To identify a crystal with a net spin moment per atom of 0.120 μB (tolerance 0.010 μB) among 13 crystals that contain iridium, PBE calculations were run in CP2K for one candidate at a time. For each candidate, the volume per atom was already available from earlier calculations and is listed here.

\begin{tabular}{lrr}
\hline
candidate & structure & volume per atom (Å³) \\
\hline
CoIrSiGe & Pmm2 & 13.5 \\
Al2CoIr & P2\_1 & 13.3 \\
Ba2SrIrO6 & Fm-3m & 16.3 \\
Ca2Ir2SO5 & Cm & 12.8 \\
NiIr3 & Cu3Au type & 13.8 \\
K6CrIrF12 & R-3m & 18.0 \\
MnIrSb & half-Heusler & 19.4 \\
TiIrO3 & R3c & 10.9 \\
CaIrO3 & Cmcm & 11.6 \\
AuIr & WC type & 16.1 \\
VIr3O8 & C2/m & 10.6 \\
Ba2CaIrO6 & Fm-3m & 15.2 \\
PtIrO4 & Cmmm & 11.1 \\
\hline
\end{tabular}

For crystals that contain iridium, previous results indicated that a larger volume per atom was mostly accompanied by a larger net spin moment per atom. This trend was used to choose the next candidate.

The initial candidate, PtIrO4, gave a net spin moment per atom of 0.076 μB. The result was too low, so a crystal with a larger volume per atom was chosen next: CaIrO3, with a volume per atom of 11.6 Å³. It gave 0.117 μB. This matched the target of 0.120 μB within the tolerance, so this crystal was the one being looked for.